## The elastic constant C11 of crystals that contain silver and the search for a target value

Among 16 crystals that contain silver, we looked for an elastic constant C11 of 188.5 GPa, within 6.0 GPa. The elastic constant C11 was computed with PET-OMat-S in UPET for one candidate at a time.

Earlier calculations provide the formation energy for all candidates. The table lists them.

\begin{tabular}{lr}
\hline
candidate & formation energy (eV/atom) \\
\hline
Ag2Au3Bi (R32) & 0.0181 \\
SrGaAg2 (R-3m) & -0.2763 \\
NaAgCl2 (R-3m) & -1.2557 \\
Ca3Ag3BiP2 (P-6) & -0.6451 \\
CoCuAg2 (Heusler) & 0.3588 \\
Zr3Ag4Ge2 (P-62m) & -0.3308 \\
NiCu2Ag (I-4m2) & 0.1246 \\
GdCoAgB2 (I-4m2) & -0.0285 \\
Cu2AgSn (Heusler) & 0.0492 \\
CdAg2Pb (F-43m) & 0.1055 \\
MgGa2AgGe2 (P3m1) & 0.0411 \\
TmCo3Ag2 (P6/mmm) & 0.0834 \\
CoCu5Ag2 (P3m1) & 0.1637 \\
NaAg3Cl4 (P-43m) & -0.9199 \\
InNi3CuAg (P-6m2) & 0.1475 \\
NaAg2PS4 (I-42m) & -0.4431 \\
\hline
\end{tabular}

The choice of candidates followed a trend from earlier results for crystals that contain silver. In these, the formation energy and the elastic constant C11 mostly rise together. The first candidate is TmCo3Ag2. Its elastic constant C11 is 200.7 GPa. The result exceeds the target. GdCoAgB2, with its lower formation energy of -0.0285 eV/atom, gives 188.5 GPa. Its value matches 188.5 GPa within the tolerance, so this crystal is the one we looked for.